**Identifying a crystal with a given band gap on the k-point mesh among crystals that contain cobalt**

Using PBE+U in VASP 6.6.1, we calculate the band gap on the k-point mesh of 9 crystals that contain cobalt one by one until a value of 1.8 eV, within 0.1 eV, is found. A gap below 0.1 eV counts as zero. The table below lists the known mean atomic mass of every candidate.

```
candidate             mean atomic mass (u)
TiZnCoO4 (P4_122)                     33.7
RbCoPdF5 (Imma)                       43.2
Ba3CoIrO6 (C2/c)                      69.0
Eu2Co12P7 (P-6)                       58.5
CsCo2F5 (Imma)                        43.2
K2CoSi2O6 (C222_1)                    26.3
Ba2GaCoF9 (P2_1)                      44.2
Rb2Co2Ag4O5 (P2_1/c)                  61.6
Tl2CoAgF6 (C2/m)                      69.0
```

In crystals that contain cobalt, as earlier results show, those with a higher mean atomic mass mostly have a smaller band gap on the k-point mesh. The search is directed accordingly. The first candidate is RbCoPdF5, with a band gap on the k-point mesh of 0.4 eV. This is too low, so a crystal with a lower mean atomic mass comes next: K2CoSi2O6, whose mean atomic mass is 26.3 u. It gives 3.2 eV. From the last two results, a linear estimate suggests a mean atomic mass of about 34.8 u. We therefore calculate TiZnCoO4, whose mean atomic mass of 33.7 u is the closest left, and obtain 1.8 eV. The search thus ends with this crystal, which meets the target within the tolerance.